At which biaxial strain in the (010) plane does the density of P (Cmce) come to 2.892 g/cm³, within 0.004 g/cm³? This is determined here by calculations with PBE+D3(BJ), carried out in GPAW 26.7.0. Only the settings -0.5, 0, +0.5 and +1 % were available for the runs.

At 0 %, the first calculation gives a value of 2.917 g/cm³. At this point the result is too high. It is known that stretching a crystal usually lowers its density. This points the search toward +0.5 %, where the value is 2.889 g/cm³. This is within the tolerance of the target, so the search ends here.